## Which of the films with (100) faces has the minimum direct gap we want

You wanted to know which of the 8 films with (100) faces has a minimum direct gap of 3.0 eV, within 0.1 eV. Since the minimum direct gap has to be calculated for one candidate at a time, I ran them one after another with HSE06 in VASP 6.6.1.

Earlier calculations give the mean nearest-neighbour distance for every candidate, and I have collected these in the following table.

| candidate | crystal structure | film | mean nearest-neighbour distance (Å) |
|---|---|---|---|
| Ga2In3P5(100) | I-4m2 | 4.0 Å | 2.3894 |
| Ta2ZnO6(100) | P4_2/mnm | 9.5 Å | 1.9043 |
| InAlN2(100) | Pna2_1 | 8.6 Å | 1.8869 |
| Al2AsP(100) | Pmn2_1 | 3.9 Å | 2.3185 |
| CdAg2SiTe4(100) | I-42m | 12.5 Å | 2.5980 |
| TaNO(100) | P2_1/c | 14.7 Å | 1.9911 |
| SrZnAsF(100) | P4/nmm | 6.1 Å | 2.4248 |
| K2S3(100) | Cmc2_1 | 10.8 Å | 2.4970 |

The choice was guided by earlier results for films with (100) faces, where those with a larger mean nearest-neighbour distance mostly have a smaller minimum direct gap. The first candidate was K2S3(100), with a minimum direct gap of 2.6 eV. The value fell short, so I went on to Ga2In3P5(100), whose mean nearest-neighbour distance of 2.3894 Å is smaller. It came out at 2.2 eV. The result for Ga2In3P5(100) moved away from the target, against the rule of thumb, so the mean nearest-neighbour distance is clearly not all that counts. I carried on with the search from there. To bring the value up, the next candidate needed a smaller mean nearest-neighbour distance, so I took Al2AsP(100) (2.3185 Å), which gave 3.0 eV. That makes this crystal the one being looked for, and the search stops here.